I want the density of CdO (rock salt) to come to 7.864 g/cm³, within 0.020 g/cm³, and I search for the biaxial strain in the (001) plane that achieves this with vdW-DF3-opt2 calculations in Quantum ESPRESSO. I can only run the calculations at -2, -1, 0, +1 and +2 %, so the answer must be picked from these settings.

My first run, at −1 %, gives 8.102 g/cm³.

The current result is too high. I use the fact that stretching a crystal usually lowers its density to choose the side, and run 0 %. The result is 8.026 g/cm³.

I fit a straight line to the last two runs and read off about +2.1 %. The run at +2 %, the nearest available setting, gives 7.865 g/cm³.

Close enough: the search finishes here, after three runs in total.